**Screening crystals of space group I4/mmm that contain oxygen by elastic constant C13**

To identify which of 11 crystals of space group I4/mmm that contain oxygen has an elastic constant C13 of 64 GPa within 3 GPa, we calculate the candidates one at a time with PBEsol in the unnamed code. Earlier calculations report the mean nearest-neighbour distance of all candidates, and the table below summarises these values.

\begin{tabular}{lr}
\hline
candidate & mean nearest-neighbour distance (Å) \\
\hline
Ca4P2O & 2.504 \\
Sr2SiO4 & 2.020 \\
Ba3In2O6 & 2.240 \\
Ba3Lu2O6 & 2.247 \\
Sr3Al2O6 & 2.029 \\
La2CoO4 & 2.121 \\
Ca4As2O & 2.547 \\
Ba2Ca3As2O2 & 2.679 \\
Ba8Sb4H2O & 2.901 \\
Ca4Sb2O & 2.655 \\
Ba8As4H2O & 2.800 \\
\hline
\end{tabular}

In earlier results for crystals of space group I4/mmm that contain oxygen, the elastic constant C13 is mostly lower where the mean nearest-neighbour distance is larger. This guides which candidate we examine next. We start with Ba2Ca3As2O2, whose elastic constant C13 comes out at 21 GPa. This is too low, so we turn to a crystal with a smaller mean nearest-neighbour distance: Ba3Lu2O6, with 2.247 Å, gives 62 GPa. This crystal therefore matches the target of 64 GPa, and the search stops after two runs.